**Choice of the pressure for a given band gap of Sr2ZrHfO6 (P4/mmm)**

This section finds the pressure that gives Sr2ZrHfO6 (P4/mmm) a band gap of 3.50 eV. The tolerance is 0.01 eV. PBEsol calculations in VASP are used. The choice of setting is limited to 0, 2, 4, 6 and 8 GPa.

First run: 0 GPa, giving 3.42 eV. The search started at an end of the range. That result is too low. The remaining settings all lie on one side. We run 2 GPa next and obtain 3.44 eV. A straight line through the last two runs reaches the target at about 8.0 GPa. The nearest available setting is 8 GPa. It gives 3.50 eV. The result meets the target of 3.50 eV within the tolerance. The search ends after three runs.